### Searching among crystals that contain zinc for a given Debye temperature

The target is a Debye temperature of 318.48 K, within 10.00 K, among 10 crystals that contain zinc. Each candidate is calculated separately with PW91 in SIESTA 5.4.2.

The table lists the known mean atomic mass of every candidate.

| candidate | structure | mean atomic mass (u) |
|---|---|---|
| MgZnIn4O8 | F-43m | 48.4 |
| Zn3Au | Cu3Au type | 98.3 |
| LuZnAlPd | F-43m | 93.4 |
| ZnCd2Te3 | I-4m2 | 112.2 |
| MgZn2N2 | P-3m1 | 36.6 |
| TiZn | R-3m | 56.6 |
| ZnSe | wurtzite | 72.2 |
| LaZnPt2 | P4/mmm | 148.6 |
| ZnCd2Se3 | I-4m2 | 87.9 |
| ZnPt3 | Cu3Au type | 162.7 |

Earlier results for crystals that contain zinc show that those with a higher mean atomic mass mostly have lower values of Debye temperature. This guides the choice.

The first result, for LuZnAlPd, is 229.63 K. Too low. Moving to a lower mean atomic mass, the next candidate is MgZnIn4O8 (48.4 u), which yields 429.69 K. The last two results, joined by a straight line, suggest a mean atomic mass of about 73.4 u. Among the rest, ZnSe (72.2 u) is nearest. It gives 262.01 K. Through the last two results, a straight line meets the target near a mean atomic mass of 64.2 u. TiZn, with 56.6 u, is closest of those left and gives 323.77 K. That meets the target of 318.48 K, and the search stops after four runs.